Finding the share of S replaced by Se that gives SnS2 (CdI2 type) a chosen volume per atom

Using PBE+D3(BJ) in VASP, we look for the share of S replaced by Se at which the volume per atom of SnS2 (CdI2 type) equals 24.569 Å³ to within 0.200 Å³. Keep in mind that calculations can be run only at 0, 16.7, 66.7, 83.3 and 100 %, so the answer has to be one of these settings.

At 16.7 %, the first calculation gives 23.057 Å³.

The result lies below the target, but a single run says nothing about the direction. A second run at 83.3 % gives 25.083 Å³.

Drawing a straight line through the last two results, we expect the target at about 66 %. The nearest setting we can use is 66.7 %, and it gives 24.602 Å³.

With this result inside the tolerance, the search is complete. It took three runs in total.